# Finding the pressure that gives Sr2Zr2P3Cl3 (Amm2) a target lattice parameter a

At which pressure does the lattice parameter a of Sr2Zr2P3Cl3 (Amm2) come to 6.0606 Å, within 0.0050 Å? Calculations with PET-OMAD-S in UPET 0.3.1 answer the question. For this question, the data set offers runs at 0, 0.5, 1 and 2 GPa and nowhere else.

The search begins at 1 GPa, which gives 6.0163 Å.

Because the value is too low and pressure usually shortens the lattice parameters, the search chooses 0 GPa next. That run returns 6.0626 Å.

This value falls within the tolerance of the target, so the search ends here after two runs.

An interpolation between the runs places the exact value of 6.0606 Å near 0.043 GPa.